Biaxial strain in the (10-10) plane and the in-plane stress of SnS2 (CdI2 type)

Question: at which biaxial strain in the (10-10) plane does the in-plane stress of SnS2 (CdI2 type) reach −0.63 GPa, within 0.10 GPa? Calculations with rVV10 in the unnamed code answer it. Only the following settings are available: -1.6, -0.8, +0.8 and +1.6 %.

First run: +0.8 %, giving 0.61 GPa. Because more stretching needs more tensile stress and the current value is too high, the next setting to try is −0.8 %. This yields −0.67 GPa. The target was −0.63 GPa. This result is within the tolerance, so the search ends. Exactly −0.63 GPa lies at roughly −0.750 %, by interpolation between the runs.